Aim: find the biaxial strain in the (0001) plane at which ScGaN2 (R-3m) has a volume per atom of 10.066 Å³, within 0.020 Å³. Calculations with LDA in SIESTA. Only the following settings are open for runs: -1, -0.5, 0, +0.5 and +1 %.

At 0 % the first run gives 10.115 Å³.

Current value: too high. Since stretching a crystal usually gives it more volume, the next setting is -0.5 %. Result: 10.038 Å³.

Between -0.5 % and 0 % there is no further setting, and the target 10.066 Å³ lies between their results without either being within tolerance. Nearest result: 10.038 Å³, from -0.5 %. Estimated crossing by straight line: about -0.32 %.